## Tuning the volume per atom of MnFe2PdB2 (Cmm2) through the biaxial strain in the (100) plane

To find the biaxial strain in the (100) plane at which MnFe2PdB2 (Cmm2) attains a volume per atom of 9.499 Å³, within 0.010 Å³, we performed a series of PBEsol calculations with VASP. Since runs are possible only at 0, +1, +2 and +3 %, the answer is restricted to these values.

The search started from +3 %, which gives a value of 9.793 Å³. It is known that stretching a crystal usually gives it more volume. As the current result was too high, this pointed to +2 % as the next setting, and the run there gave 9.691 Å³. A straight line through the last two results reaches the target at about +0.1 %. The nearest available setting is 0 %, which gives 9.493 Å³. This value lies within the tolerance, so the search was complete after three runs.